### Tuning the lattice parameter b of Ge7TeSe6 (C2/m) by pressure

At what pressure does Ge7TeSe6 (C2/m) have a lattice parameter b of 3.920 Å, to within 0.004 Å? I find out with calculations in GPAW, using r2SCAN. I can only run calculations at the following settings: 0, 1.5, 3 and 4.5 GPa.

The first run, at 0 GPa, gives 4.005 Å.

With the value too high at this point, I use the fact that pressure usually shortens the lattice parameters. Accordingly I run 1.5 GPa next, which gives 3.974 Å.

Drawing a straight line through the two latest results, I expect the target at roughly 4.1 GPa. The nearest setting I can use is 4.5 GPa. It gives 3.922 Å.

The result falls inside the tolerance, and I stop the search at this point.